The aim is to find the biaxial strain in the (11-20) plane at which TiSiC2 (P6_3mc) has a mean nearest-neighbour distance of 1.948 Å, to within 0.002 Å. Calculations were performed with PBE using VASP 6.6.1. The search is restricted to the computed settings, namely -1.6, -0.8, 0, +0.8 and +1.6 %.

The run at -0.8 %, the first of the series, gives 1.929 Å. As stretching a crystal usually moves its atoms apart, and the value obtained so far was too low, the search continued with 0 %. The result was 1.940 Å.

From the last two points, a linear estimate puts the target at roughly +0.58 %. The nearest setting is +0.8 %, where the result is 1.947 Å. The search therefore ends, having required three runs in total.